## Locating the strain along [0001] under uniaxial stress at which AlIn2N3 (P-3m1) reaches a set elastic constant C12

Using Quantum ESPRESSO with PBEsol, we vary the strain along [0001] under uniaxial stress for AlIn2N3 (P-3m1) until its elastic constant C12 comes to 141.06 GPa, within 0.60 GPa. The setting can take the values -2.4, -1.2, 0, +1.2 and +2.4 %, and runs at intermediate settings are not possible.

Starting from 0 %, the calculation returns 134.53 GPa. This is too low, and one run does not show which way to go. A second run at +2.4 % gives 128.27 GPa.

From the last two runs, a linear estimate gives -2.5 %. At -2.4 %, the closest available setting, the result is 141.05 GPa. This is within the tolerance, so the search stops here.

The runs from this report are summarised below in the order they were made.

<table>
<tr><th>strain (%)</th><th>C12 (GPa)</th></tr>
<tr><td>0</td><td>134.53</td></tr>
<tr><td>2.4</td><td>128.27</td></tr>
<tr><td>-2.4</td><td>141.05</td></tr>
</table>